Among 11 films that contain silicon, I am looking for one with a work function of 4.271 eV, within 0.020 eV. I calculate the work function one candidate at a time with PBEsol in GPAW.

For each candidate, the mean nearest-neighbour distance from earlier calculations is listed below.

```
candidate        crystal structure    film  mean nearest-neighbour distance (Å)
NbWSi3Ge(010)                 Amm2   9.2 Å                                2.588
TiCoSiGe(100)               Pmn2_1   3.8 Å                                2.345
MoSi2(0001)                 P6_222  13.1 Å                                2.503
FeSi(001)                    P2_13   6.6 Å                                2.290
Ta3SiGe5(001)                   C2  13.4 Å                                2.615
CoRuSi2(001)                  P2_1   4.6 Å                                2.340
TiPdSi2(010)                P2_1/m   3.5 Å                                2.455
Pd2SiGe(100)                  P2_1   9.9 Å                                2.466
CeCu2Si2(100)               I4/mmm   6.0 Å                                2.481
Co2NiSi6(11-20)              P-3m1   7.5 Å                                2.295
NbSi2(0001)                 P6_422  11.0 Å                                2.574
```

To choose the next candidate, I relied on earlier results for films that contain silicon: in these, a larger mean nearest-neighbour distance mostly comes with a smaller work function. First I calculated FeSi(001), and the work function is 4.583 eV. The value is above the target. I therefore chose TiPdSi2(010), with its larger mean nearest-neighbour distance of 2.455 Å, and got 4.599 eV. Against the rule of thumb, TiPdSi2(010) took the result further from the target. The mean nearest-neighbour distance is clearly not the only factor, and the search goes on. Since the result is too high, I moved to NbWSi3Ge(010), whose mean nearest-neighbour distance is larger at 2.588 Å. The result is 4.287 eV. With this result, I have found the crystal I was looking for, after three runs.